## Finding which of the crystals of space group P4mm reach a wanted elastic constant C44

An elastic constant C44 of 102 GPa, within 4 GPa, is the target. The 11 candidates are crystals of space group P4mm, and each is calculated individually with PET-OMat-S in UPET 0.3.1. The table below lists the volume per atom for each candidate. The values come from earlier calculations.

| candidate | volume per atom (Å³) |
|---|---|
| Na2Al2SiGe | 21.34 |
| MnCoNi3Pd3 | 12.94 |
| NaLiCu2Se2 | 18.01 |
| CsY2AsC | 34.86 |
| Ti2Al3RhRu4 | 14.02 |
| FeCo2Ni | 11.03 |
| Al3CoNiRh | 12.43 |
| Mn3Ir3Sn2 | 15.49 |
| Na2Al2SiPb | 23.97 |
| FeNi3Pt4 | 13.33 |
| Na2Al2SiSn | 23.42 |

For crystals of space group P4mm, earlier results link volume per atom and elastic constant C44. Those with a larger volume per atom mostly have a lower elastic constant C44. This relation guides the choice.

The first candidate is FeCo2Ni. Its elastic constant C44 comes out as 112 GPa. Since the result is too high, MnCoNi3Pd3 is chosen next for its larger volume per atom of 12.94 Å³. It yields 102 GPa. The result meets the target of 102 GPa within the tolerance. This crystal is the one sought, and the search ends after two runs.